Target lattice parameter a for Ti6Nb2Si7Ge (Pmmm): a search over the pressure

At which pressure does the lattice parameter a of Ti6Nb2Si7Ge (Pmmm) come to 3.570 Å, within 0.002 Å? I answered this with calculations using r2SCAN in VASP. Only 0, 2, 4 and 6 GPa can be used as settings.

The first run, at 0 GPa, gives 3.604 Å. The value so far is too high. Since pressure usually shortens the lattice parameters, I moved to 2 GPa, which gave 3.591 Å. A straight line through the last two runs reaches the target at about 5.2 GPa. The nearest available setting is 6 GPa, which gives 3.569 Å. That is close enough to the target of 3.570 Å, and no further runs were needed.